Among 13 crystals of three elements, a crystal is sought with an effective hole mass of 0.246 mₑ, within a tolerance of 0.030 mₑ. The effective hole mass of each candidate is calculated in turn with LAK, using VASP. These calculations start from structures that had already been relaxed with PBEsol.

The band gap of each candidate is known from earlier calculations and is listed below.

```
candidate  structure  band gap (eV)
Ti3SiO8         P2/m          2.099
TiSnS4          Imma          0.473
GaAgTe2        I-42d          0.973
ScGaN2          R-3m          2.127
Al3AsP2           Cm          2.427
ScBN2           P3m1          2.513
Hf4TeSe7          Cm          0.479
GaIn2P3           Cm          1.783
Au3AsS3          R3c          1.775
InAlN2           R3m          1.584
Ca5Te4O       I4/mmm          1.589
CdPbSe2        P-4m2          1.228
Si5SnC6         P3m1          1.630
```

For crystals of three elements, earlier results suggest that a larger band gap usually accompanies a larger effective hole mass, and the candidates are chosen with this in mind.

CdPbSe2 is calculated first and gives 0.667 mₑ.

The result lies above the target. A candidate with a smaller band gap is therefore selected, namely Hf4TeSe7, at 0.479 eV, and its calculation yields 0.262 mₑ.

This crystal thus satisfies the criterion, and the search ends here.